The effective hole mass of 12 crystals of space group R-3m is not yet known. One with 0.8 mₑ, within 0.1 mₑ, is wanted. They are calculated one at a time with LDA in CP2K.

Earlier calculations provide the band gap of every candidate. The table shows them.

```
candidate   band gap (eV)
NaTlO2               0.65
ZrNCl                1.69
Mg3ZnO4              3.24
Sc2Al2InN5           0.76
RbBiS2               1.21
Sc4InN5              0.33
Ca2AsI               1.37
GaCuO2               0.91
Ca2SbI               0.97
Cs2CdPbF6            2.97
Ca2PI                1.43
Mg3ZnSe4             0.64
```

In crystals of space group R-3m, band gap and effective hole mass mostly rise together, according to earlier results. So a larger band gap points to a larger effective hole mass. This guides the choice.

1. First comes Ca2PI, with an effective hole mass of 0.6 mₑ.
2. Since this falls short of the target, the search moves to a larger band gap. ZrNCl has 1.69 eV and gives 0.8 mₑ.

This crystal is the one sought. No further candidates need checking.